Using VASP with PBEsol, we search for the strain along [001] under uniaxial stress at which MnCoNi3Pd3 (P-4m2) reaches a density of 10.23 g/cm³, within 0.01 g/cm³. Calculations are available only at the following settings: -2, -1, 0, +1 and +2 %.

Our starting point is 0 %, which gives 10.18 g/cm³.
The value so far is too low. Since stretching a crystal usually lowers its density, the next setting should lie on the side this indicates, so we try −1 %. It gives 10.20 g/cm³.
Taking the last two runs and joining them with a straight line, we expect the target at roughly −2.5 %. The closest available setting, −2 %, gives 10.22 g/cm³.
The result lies within the tolerance, so no further runs are needed.